Aim: to find which of 12 crystals of space group Fm-3m has a minimum direct gap of 1.4 eV, within 0.2 eV. The minimum direct gap is calculated with r2SCAN in GPAW, one candidate at a time.

The candidates with their known mean atomic mass are as follows.

```
candidate	mean atomic mass (u)
CsTlF3	78.9
Tl2SnI6	143.2
Rb2InAgCl6	60.6
Na2AgSbBr6	75.5
Rb2TaNbO6	54.1
Na3ScF6	22.8
Rb2SeCl6	51.4
Tl2SnCl6	82.2
Tl2SnBr6	111.9
Rb2SnI6	116.8
Ba2TaInO6	66.6
Tl2TeI6	144.2
```

Within crystals of space group Fm-3m, the mean atomic mass and the minimum direct gap have so far tended to move in opposite directions, those with a higher mean atomic mass mostly having a smaller minimum direct gap. This informs the selection.

The search starts with Rb2SeCl6, which gives 2.9 eV.

Above target. Next: CsTlF3, higher mean atomic mass (78.9 u). Result: 3.1 eV.

Against the rule of thumb, CsTlF3 lies further from the target than before. The mean atomic mass evidently does not decide the matter alone, and the search goes on. Since the value lies above the target, Tl2SnBr6 is chosen for its higher mean atomic mass of 111.9 u. Its result is 1.5 eV.

The crystal sought has thus been found, and the search is complete.